The task is to find which of 11 crystals of space group P-43m has a density of 3.01 g/cm³, within 0.30 g/cm³. The density is calculated for one candidate at a time with LDA in GPAW 26.7.0.

We already have the mean atomic mass for all candidates, as listed here.

```
candidate    mean atomic mass (u)
Si7Sn                       39.41
Hf4CoIr3Sb4                153.05
SiSn3C4                     54.03
In4SbAs3                   100.73
Ga3AlAs4                    66.98
YSc3Pt4Sb4                 124.26
NbCu3Te4                    99.24
LuY3Pt4Sb4                 142.42
Si5Ge3                      44.79
Al3GaP4                     34.32
Na2Mg3Te4                   69.92
```

Earlier results for crystals of space group P-43m show that those with a higher mean atomic mass mostly have a higher density. This guides which candidate to try next. The search begins with Hf4CoIr3Sb4, whose density is 13.09 g/cm³. That is too high, so the next candidate has a lower mean atomic mass: Al3GaP4, with 34.32 u. It gives 2.84 g/cm³. This crystal therefore meets the target of 3.01 g/cm³, and the search is complete after two runs.